The goal is to find which of 13 crystals of two elements has a minimum direct gap of 1.766 eV, within 0.200 eV. The minimum direct gap is calculated with PW91 in GPAW, one candidate at a time. These calculations start from structures that had already been relaxed with PBEsol. The following table gives the mean atomic mass of each candidate, which is already known.

| candidate | mean atomic mass (u) |
|---|---|
| BeO (P4_2/mnm) | 13 |
| TiO2 (P3_121) | 27 |
| TiO2 (Pnma) | 27 |
| Ta2O5 (I4/mmm) | 63 |
| BP (zinc blende) | 21 |
| ZnO (rock salt) | 41 |
| SiO2 (Imma) | 20 |
| LuF3 (P-3m1) | 58 |
| BeO (wurtzite) | 13 |
| Cs2S3 (Cmc2_1) | 72 |
| SnO2 (I4_1/amd) | 50 |
| TiO2 (I4_1/amd) | 27 |
| CdS (wurtzite) | 72 |

We use a trend to guide the search. For crystals of two elements, earlier results link a higher mean atomic mass to a smaller minimum direct gap in most cases. First, SnO2 is calculated. The result is 1.991 eV. The value lies above the target. A crystal with a higher mean atomic mass is therefore next. This is Ta2O5, at 63 u. The result is 1.679 eV. The result lies within the tolerance. This crystal is the answer, found after two runs.